The task is to find, among 11 crystals that contain selenium, one whose band gap is 1.720 eV to within 0.100 eV. Each candidate is calculated separately with HSE06@PBE in GPAW 26.7.0. All crystal structures had first been relaxed with PBE+D3(BJ), and the calculations start from these.

Each candidate's mean atomic mass is already available, as the table shows.

| candidate | mean atomic mass (u) |
|---|---|
| ZrPtSe4 (P2/c) | 100 |
| PtSnSe2S2 (P2/m) | 89 |
| SeF4 (P2_12_12_1) | 31 |
| In6Te2SeS3 (Cm) | 93 |
| ZrSeS (P2/m) | 67 |
| MoTeSe (Cm) | 101 |
| W2Se3S (P2_1/m) | 106 |
| TeSeO6 (C2) | 38 |
| ZrHfSe3S (Pm) | 90 |
| ZrSeS (P-3m1) | 67 |
| K4PbSeC (R3m) | 65 |

For crystals that contain selenium, earlier results show that mean atomic mass and band gap mostly move in opposite directions: a higher mean atomic mass usually means a smaller band gap. The choice follows from this.

For the first candidate, PtSnSe2S2, the calculation gives 0.753 eV. This is too low, so the next candidate should have a lower mean atomic mass: ZrSeS (P2/m), with 67 u. It gives 1.052 eV. The result is below the target. We therefore turn to a crystal with a lower mean atomic mass, namely K4PbSeC (65 u), and obtain 1.697 eV. No further crystals need to be checked, since this one is within the tolerance of the target.